This search looks through 8 crystals of space group Pm-3m that contain carbon for a degree of spin polarisation near the Fermi level of 34.6 %, within 0.9 %. I ran PBEsol calculations in FLEUR for one candidate after another. I took the structures from an earlier relaxation at the PBE level. Known mean atomic mass of the candidates:

```
candidate	mean atomic mass (u)
Mn3SnC	59
ZnFe3C	49
Co3PbC	79
GaFe3C	50
Mn3InC	58
Mn3AlC	41
AlFe3C	41
Mn3GaC	49
```

Among crystals of space group Pm-3m that contain carbon, earlier results indicate that a higher mean atomic mass usually comes with a lower degree of spin polarisation near the Fermi level. This tells me which candidate to try.

1. My first calculation was for GaFe3C. It gave 57.8 %.
2. The result is above the target. Next came Mn3SnC, with a higher mean atomic mass of 59 u, which gave 34.8 %.

With this result inside the tolerance, I have found the crystal, after two runs.